# Finding the isotropic strain that gives InAs (zinc blende) a chosen energy above the undeformed crystal

We want the energy above the undeformed crystal of InAs (zinc blende) to come to 16 meV/atom, within 2 meV/atom, and ask which isotropic strain achieves this. The answer comes from r2SCAN calculations in the unnamed code. We can carry out runs at +0.5, +1, +1.5, +2, +2.5 and +3 % and at no other settings.

We begin at +1 % and obtain 4 meV/atom. So far the value is too low. Physics gives a clear hint here: the energy rises as the crystal is deformed further. Following that hint, we move to +2.5 % and obtain 26 meV/atom. With the target between the values at +1 % and +2.5 %, the next setting is +2 %. There we find 17 meV/atom. This meets the tolerance, and no further runs are needed.